Here we search for the biaxial strain in the (0001) plane that gives ZrVS4 (P-6m2) an in-plane stress of 1.93 GPa, within 0.20 GPa. Each run is a calculation with PBE+D3(BJ) in the unnamed plane-wave code. We can only run the calculations at the following settings: -1, -0.5, +0.5 and +1 %. Values in between are not available.

For a start, we try −1 %, which gives −2.04 GPa.

So far the value is too low. Here some physics helps: more stretching needs more tensile stress. Following that, we try +0.5 % and get 0.97 GPa.

A straight line through the last two runs reaches the target at about +0.98 %. The nearest setting available is +1 %, and it gives 1.90 GPa.

That is close enough to the target of 1.93 GPa, so the search stops here after three runs.